**Screening of crystals of space group P2 by density**

The task is to find which of 12 crystals of space group P2 has a density of 5.4 g/cm³, within 0.2 g/cm³. The density is calculated for one candidate at a time with PBEsol in the unnamed code. The mean atomic mass of each candidate, known beforehand, is given in the table below.

| candidate | mean atomic mass (u) |
|---|---|
| Si3SnO8 | 27.58 |
| Cd2TeSe | 107.85 |
| Hg2TeSe | 151.94 |
| Zr2Si3GeO12 | 29.52 |
| ZrTiWSi6 | 54.60 |
| Na6WSiO8 | 29.87 |
| Hf3SnO8 | 65.18 |
| NaInW2O8 | 52.79 |
| Sn2Pb | 148.21 |
| GeSn7Sb4 | 115.89 |
| HfSn3O8 | 55.22 |
| Mn2Fe2Ni7Pt5 | 100.49 |

Earlier results for crystals of space group P2 show that those with a higher mean atomic mass mostly have a higher density. This trend guides the choice of candidates here. First, HfSn3O8 was calculated, giving 7.6 g/cm³. The value lies above the target. The next calculation was for Si3SnO8, which has a lower mean atomic mass (27.58 u), and the result was 5.3 g/cm³. The result for Si3SnO8, 5.3 g/cm³, meets the target. It was found after two runs.